Among 13 crystals of 5 elements, one with a band gap of 5.94 eV within 0.20 eV is sought. HSE06@PBE calculations in GPAW treat one candidate at a time. All crystal structures are those relaxed with r2SCAN before the present runs. Each candidate with its known mean atomic mass:

```
candidate,structure,mean atomic mass (u)
KSrCO3F,P-6m2,29
ZrHfSiSnO8,I-4m2,45
BaMg3Nb2Al2O12,I4mm,32
RbSrCO3F,P-6m2,36
MgCdSi2As2P2,P-4,51
ZrHfSiGeO8,I-4,42
Mg3Zn2CdSe3S3,P31m,54
Zn4Be2Cd3Hg3S12,Cm,67
CaMg2ZnCd2O6,Cm,40
CsRbSnI5F,Imm2,110
ZnCd3PbTe4Se,C222,120
K2BaMgP2O8,P-3m1,31
CsKLaAgCl6,F-43m,63
```

Within crystals of 5 elements, earlier data link a higher mean atomic mass with a smaller band gap in most cases. This guides the choice, and the rule is not applied beyond crystals of 5 elements. Starting with ZnCd3PbTe4Se, the calculated band gap is 0.66 eV. Below target, so a lower mean atomic mass is needed. MgCdSi2As2P2, at 51 u, gives 1.99 eV. This is too low, so a crystal with a lower mean atomic mass is next: KSrCO3F, with 29 u. It gives 5.95 eV. This matches the target of 5.94 eV within the tolerance, so the crystal is the one looked for.